The task is to find the thickness of a film with (11-20) faces at which NbN (WC type) has a mean nearest-neighbour distance of 2.095 Å, within 0.003 Å, using PET-OMAD-S in UPET. Calculations are available only at 4.4, 5.9, 7.3 and 8.8 Å.

The first run, at 4.4 Å, gives 2.083 Å. Too low at the end of the range: the first run leaves only one side to search. Running 5.9 Å next gives 2.095 Å. The search therefore ends, since the result is within the tolerance.